Which of 16 crystals of two elements has a band gap of 3.8 eV, within 0.2 eV? To answer this, the band gap is calculated for one candidate at a time with mBJ in VASP. Before these calculations, the crystal structures were relaxed with HSE06.

Each candidate is listed below together with its mean atomic mass, which is already known.

```
candidate,structure,mean atomic mass (u)
SnSe2,I-42d,92.22
BAs,zinc blende,42.87
GeTe,R3m,100.11
In2O3,R-3c,55.53
CdP2,Pna2_1,58.12
ZrO2,rutile,41.07
CdSe,wurtzite,95.69
CaF2,fluorite,26.02
ZrO2,fluorite,41.07
GeSe2,I-42d,76.86
BeS,P4_2/mnm,20.54
ZnO,wurtzite,40.69
CdSe,zinc blende,95.69
GeS2,I-42d,45.58
Al4C3,R-3m,20.57
RuSi,P2_13,64.58
```

Previous work on crystals of two elements shows that a higher mean atomic mass usually goes with a smaller band gap. Within crystals of two elements, this serves as a guide when choosing which candidate to calculate.

The search starts with ZrO2 (fluorite), which gives 4.5 eV.

The result is above the target, which points to a crystal with a higher mean atomic mass. GeS2, whose mean atomic mass is 45.58 u, gives 3.7 eV.

The crystal sought has therefore been found, after two runs.